## SiGe3 (R3m): the share of Ge replaced by Sn required for a specified volume per atom

Calculations with GFN1-xTB in tblite were used to establish the share of Ge replaced by Sn at which SiGe3 (R3m) attained a volume per atom of 30.58 Å³, with a tolerance of 0.30 Å³. The grid of settings comprised 0, 33.3, 66.7, 83.3 and 100 % only.

The search began at 33.3 %, where the value was 25.46 Å³.
The value was too low. To establish which way to proceed, a second run was carried out at 0 %, with the result 23.73 Å³.
The change was in the wrong direction. Moving to the other side, to 83.3 %, gave 29.12 Å³.
The last step had moved in the right direction but not far enough, so the next run was made further on, at 100 %. It gave 30.67 Å³.
This agreed with the target of 30.58 Å³ within the tolerance, and no more runs were needed after four runs.
An interpolation of the results indicated that exactly 30.58 Å³ would be obtained at roughly 99.0 %.